# On the share of F replaced by Br required for a given transverse speed of sound of KF (rock salt)

The aim is to find the share of F replaced by Br at which the transverse speed of sound of KF (rock salt) equals 1.922 km/s, within a tolerance of 0.040 km/s. The calculations use PBEsol in VASP. The set of settings at which calculations were possible is limited to 0, 25, 50, 75 and 100 %.

The starting point is 100 %, for which the calculation returns 1.705 km/s. A value that is too low at an extreme setting leaves only one direction open. Accordingly, 75 % was examined next, and it gave 1.850 km/s.

The change was in the right direction but insufficient. Continuing in the same direction, a calculation at 50 % gives 2.030 km/s. The search ends without a suitable setting. Although 1.922 km/s lies between the results for 50 % and 75 %, which are adjacent among the available settings, both fall outside the tolerance. Of these, 75 % comes closest, giving 1.850 km/s, and a straight line between the two results would reach the target near 65 %.